Search among crystals that contain sodium for a specified formation energy

Which of 11 crystals that contain sodium has a formation energy of −0.9547 eV/atom, to within 0.1000 eV/atom? Candidates are calculated one after another with PBEsol in VASP.

The following table lists the mean nearest-neighbour distance of the candidates, taken from previous calculations.

```
candidate            mean nearest-neighbour distance (Å)
NaScZr2O6 (Pmm2)                                  2.0646
CsNa3Se6 (Cm)                                     2.6811
Na3Cd (Fm-3m)                                     3.3289
Na2VMn3O8 (R-3m)                                  1.9699
NaLaTiTaO6 (F-43m)                                2.1195
Ba2NaIO6 (Fm-3m)                                  2.1374
NaLiAl2O4 (C2/m)                                  1.9885
CsNa3F4 (Pm-3m)                                   2.6243
NaLi3Se2 (Cmme)                                   2.4297
NaLaTiSnO6 (P4/mmm)                               2.1154
NaBeAs (P6_3/mmc)                                 2.5050
```

Previous results for crystals that contain sodium suggest that the formation energy is mostly higher when the mean nearest-neighbour distance is larger, and the candidates are chosen accordingly. Calculated first, Na2VMn3O8 gives a formation energy of −1.8871 eV/atom. This lies below the target. With its larger mean nearest-neighbour distance of 2.4297 Å, NaLi3Se2 is calculated next and gives −0.9063 eV/atom. This crystal therefore meets the target of −0.9547 eV/atom within the tolerance and is the one sought.